This section looks for one among 8 crystals that contain tantalum with a density of 13.4 g/cm³, within 0.2 g/cm³. Candidates are calculated one at a time with LDA in GPAW.

The following table gives the mean atomic mass of every candidate. This property is known in advance.

```
candidate  structure  mean atomic mass (u)
TiTaNb2         Pmmm                 103.7
TaNbAsP           Cm                  94.9
TiTa            R-3m                 114.4
Ba2ScTaO6     P4/mmm                  59.7
Ti3TaCo12       R-3m                  64.5
Ta2S5         I4/mmm                  74.6
TaRuGe         P-6m2                 118.2
Ta4Al3        P6/mmm                 115.0
```

The choice is guided by earlier results. For crystals that contain tantalum, those with a higher mean atomic mass mostly show a higher density. The search begins with TiTa, which gives 11.2 g/cm³. The value is too low. So the search moves to a higher mean atomic mass. The next candidate is TaRuGe (118.2 u), which gives 13.3 g/cm³. This crystal fits. Two runs were made in all.